# The band gap of crystals of three elements and the search for a given value

Which of 8 crystals of three elements has a band gap of 0.508 eV, within 0.100 eV? To find out, I calculated the band gap of the candidates one at a time with PBEsol in GPAW. Before these calculations, the structures were relaxed with LDA.

Below is the mean atomic mass of every candidate, which did not need to be calculated:

| candidate | structure | mean atomic mass (u) |
|---|---|---|
| MgSn2O4 | C2/m | 46.53 |
| MgZnO2 | P-4m2 | 30.42 |
| Ge3SnPb4 | Pmm2 | 145.67 |
| In5BN6 | P31m | 55.75 |
| ZnSnP2 | Aem2 | 61.51 |
| In2Si2O7 | C2/m | 36.16 |
| W2MoO9 | P4/mmm | 50.64 |
| Si3SnO8 | C2/m | 27.58 |

In earlier results for crystals of three elements, the mean atomic masses and band gaps mostly move in opposite directions, a higher mean atomic mass going with a smaller band gap. I used this when choosing among the candidates.

For MgZnO2, the first candidate, the result was 1.984 eV. That is too high, so I took a crystal with a higher mean atomic mass next: ZnSnP2, with a mean atomic mass of 61.51 u. It gave 0.554 eV. This is the crystal I was looking for, so the search ends here.